Which of 10 films that contain platinum has an ionisation energy of 6.1 eV, within 0.1 eV? The ionisation energy was calculated for one candidate at a time with HSE06 in VASP 6.6.1. All calculations start from structures relaxed with PBEsol.

Values of the band gap from earlier calculations are available for all candidates and are shown in the table.

| candidate | crystal structure | film | band gap (eV) |
|---|---|---|---|
| Cs2PtI2Br4(110) | – | 8 Å, I at the surface | 1.748 |
| HfPtGe(110) | half-Heusler | 10.8 Å | 0.325 |
| Cs2PtH2Br4(110) | – | 8 Å, H at the surface | 3.701 |
| PdPtSe4(010) | P2_1/c | 11.8 Å | 0.739 |
| PtP2(001) | Pa-3 | 5.7 Å | 1.032 |
| TiPtSi(010) | Pnma | 3.8 Å | 0.224 |
| HfPtSn2Te8(110) | – | 11 Å, Hf at the surface | 0.543 |
| PtI2(010) | P2_1/c | 12.8 Å | 1.118 |
| TiPtSn2Te8(110) | – | 11 Å, Ti at the surface | 0.856 |
| Cs2PtBr6(110) | – | 8 Å, Br at the surface | 2.758 |

In earlier results for films that contain platinum, crystals with a larger band gap have mostly shown a higher ionisation energy. This observation is used to choose among the candidates. For PdPtSe4(010), the first candidate, the calculated ionisation energy is 5.1 eV. The value lies below the target. Cs2PtI2Br4(110), whose band gap is larger at 1.748 eV, is therefore calculated next and gives 6.3 eV. To lower the result, a candidate with a smaller band gap is needed. PtI2(010), at 1.118 eV, gives 6.1 eV. Since the value is within the tolerance, this crystal is identified as the one sought, and no further candidates need to be examined.